The question here is which of 10 point defects in crystals that contain selenium reaches a change in volume per atom of -1.030 %, give or take 0.100 %. We calculated the change in volume per atom one candidate at a time, using PET-OMat-S+D3(BJ) in UPET. Earlier calculations give us the distance to the site's neighbours of each candidate, listed in the following table.

<table>
<tr><th>candidate</th><th>crystal structure</th><th>defect</th><th>mean distance to neighbours (Å)</th></tr>
<tr><td>WSe2</td><td>P6_3/mmc</td><td>12.5% V, −0.5% biaxial strain in the (0001) plane</td><td>2.48</td></tr>
<tr><td>Ga3In5Se5S3</td><td>Cm</td><td>20% Cd</td><td>2.60</td></tr>
<tr><td>ZrHf2Se6</td><td>P-3m1</td><td>Sc-doped, cell of 36 atoms</td><td>2.68</td></tr>
<tr><td>Zr2Hf3Se10</td><td>P-3m1</td><td>P-doped, cell of 45 atoms</td><td>2.54</td></tr>
<tr><td>HfSeS</td><td>P-3m1</td><td>P-doped, cell of 24 atoms</td><td>2.53</td></tr>
<tr><td>InSe</td><td>P-6m2</td><td>Cl-doped, cell of 32 atoms</td><td>2.74</td></tr>
<tr><td>Cd2HgSeS2</td><td>P3m1</td><td>Al-doped, cell of 24 atoms</td><td>2.38</td></tr>
<tr><td>MoSe2</td><td>P6_3/mmc</td><td>Bi-doped, +3% biaxial strain in the (0001) plane, cell of 24 atoms</td><td>2.81</td></tr>
<tr><td>BiSbTe2Se</td><td>Pm</td><td>25% P</td><td>2.72</td></tr>
<tr><td>Cd4SeS3</td><td>R3m</td><td>N-doped, cell of 32 atoms</td><td>2.19</td></tr>
</table>

Our choice was guided by earlier results for point defects in crystals that contain selenium, where those with a larger distance to the site's neighbours mostly also have a larger change in volume per atom.

First we calculated P-doped HfSeS: -0.209 %.

This is higher than we want, so we went to WSe2 with 12.5% V, whose distance to the site's neighbours of 2.48 Å is smaller. We get -0.851 %.

The result is too high. Al-doped Cd2HgSeS2, with a distance to the site's neighbours of 2.38 Å, is a candidate with a smaller distance to the site's neighbours, and it gives -1.910 %.

In the end the search came up empty. To hit -1.030 %, we would need a crystal whose distance to the site's neighbours is between 2.38 Å and 2.48 Å, going by the trend in our results and the rule we followed. There is no untried candidate in that range, so we stopped after three runs. The closest value we saw was -0.851 %, for WSe2 with 12.5% V.